### Matching a target band gap among crystals of space group P-43m

The aim is to find, among 12 crystals of space group P-43m, one with a band gap of 0.8 eV, to within 0.1 eV. Candidates are calculated one after another with TPSS, using VASP.

The formation energy of each candidate is known from earlier calculations:

| candidate | formation energy (eV/atom) |
|---|---|
| NbCu3S4 | -0.51 |
| AlB3N4 | -0.98 |
| Cu3PSe4 | -0.04 |
| TaCu3S4 | -0.54 |
| Pt4Si3Ge5 | -0.29 |
| In4SbAs3 | -0.16 |
| Al3BN4 | -1.19 |
| Zn4TeSe3 | -0.59 |
| Al4SbAs3 | -0.37 |
| Cu3AsSe4 | -0.07 |
| Mo3SiC4 | 0.46 |
| Li3NbS4 | -1.15 |

Among crystals of space group P-43m, a higher formation energy has mostly gone with a smaller band gap in earlier results. The search uses this to pick candidates. First calculated: Zn4TeSe3, giving 1.2 eV. That is above the target, so the next candidate has a higher formation energy: Al4SbAs3, at -0.37 eV/atom. It gives 0.8 eV. That matches the target 0.8 eV within the tolerance, and the search ends after two runs.